At which biaxial strain in the (010) plane does the minimum direct gap of SiGe5N8 (Pm) come to 2.89 eV, within 0.02 eV? This is determined here by calculations with PBE+D3(BJ), carried out in GPAW 26.7.0. The geometries of the crystals come from an earlier relaxation with PBEsol. Runs can be performed at -3, -2, -1 and 0 %, and at no settings in between.

Starting from -1 %, the first result is 2.74 eV.

This is too low, and a single run does not show which direction to go, so a second run is made at -2 %. It gives 2.90 eV. This is within the tolerance of the target, so the search ends here.